Among 14 crystals that contain tellurium, one with a maximum zone-centre phonon frequency without LO shift of 160.30 cm⁻¹, within 20.00 cm⁻¹, is to be found. Candidates are calculated one at a time with PBEsol in the unnamed plane-wave code.

Known bulk modulus of the candidates, from previous calculations:

```
candidate   structure  bulk modulus (GPa)
AgInTe2         I-42d                  45
RbGaTe2      P6_3/mmc                  32
Cd5TeSeS3         R3m                  54
TlCuTe2         I-42d                  46
GaBiTeO6         P312                 144
ThGeTe         I4/mmm                  85
Zn3Te2S          P3m1                  56
Sc5GeTe4         I4/m                  70
MgCu2GeTe4      I-42m                  52
GaHgSbTe          R3m                  46
Cu6TeSeS4        P3m1                  87
BeCu3Te4        P-43m                  64
ZrNbTe2Se2       P2/m                  32
CrIn2TeO8        Cmmm                 180
```

The choice was guided by earlier results for crystals that contain tellurium: where the bulk modulus is higher, the maximum zone-centre phonon frequency without LO shift is mostly higher as well.

First candidate: TlCuTe2. Result: 182.79 cm⁻¹.

The result is too high, so a crystal with a lower bulk modulus is taken next: AgInTe2, with 45 GPa. It gives 164.90 cm⁻¹.

The crystal sought has been found.